Search among crystals of space group R32 for a target band gap

This report tracks a search among 11 crystals of space group R32 for a band gap of 5.155 eV within 0.200 eV, using r2SCAN+rVV10 in VASP, one candidate per run. Relaxation of the structures was done earlier, with PBEsol. Each candidate's mean atomic mass is known beforehand:

```
candidate   mean atomic mass (u)
YScO3                      36.37
Cu2Pt                     107.39
BaGa2SnO6                  49.15
PtRh2                     133.63
YAlO3                      32.78
Ni3S2                      48.04
PtRu2                     132.41
BaSc2HfO6                  50.17
BaHfBi2O6                  82.98
Lu2Mg                     124.75
LaSc3B4O12                 25.45
```

Among crystals of space group R32, a higher mean atomic mass has mostly gone with a smaller band gap in earlier results, and the choice follows this.

Ni3S2 comes first and gives 0.000 eV. Since the value is too low, we pick YAlO3, whose mean atomic mass is lower at 32.78 u. The result is 4.858 eV. Below target. The next candidate, LaSc3B4O12, has a lower mean atomic mass of 25.45 u and gives 5.030 eV. This crystal fits the target within tolerance, so the search stops here.